### Exercise: the thickness of a film with (0001) faces that gives Al2O3 (R-3c) a chosen mean nearest-neighbour distance

The mean nearest-neighbour distance of Al2O3 (R-3c) is to reach 1.80 Å, within 0.01 Å, by a suitable choice of thickness of a film with (0001) faces. Calculations with PET-OMAD-S in UPET 0.3.1 find it. The available settings are limited to 4.3, 8.7, 13 and 17.4 Å.

The first run, at 4.3 Å, gives 1.75 Å.

An end setting was used first and its value is too low. Only one side is left to search, and 8.7 Å comes next, with 1.80 Å.

Close enough to 1.80 Å, within the tolerance. Done.